We want the strain normal to the plane of CoO (R-3m) to come to 1.0 %, within 0.1 %, and ask which biaxial strain in the (0001) plane achieves this. The answer comes from PBEsol calculations in GPAW 26.7.0. We can carry out runs at -1, -0.5, +0.5 and +1 % and at no other settings.

Starting at +1 %, we find -0.9 %.

So far the value is too low. Physics gives a clear hint here: a crystal that is stretched in a plane usually gets thinner across it. Following that hint, we move to +0.5 % and obtain -0.5 %.

Drawing a straight line through the last two results, we expect the target at roughly -1.38 %. We run at -1 %, the closest available setting, and obtain 0.9 %.

The search is finished, since this value is close enough to 1.0 %. It took three runs.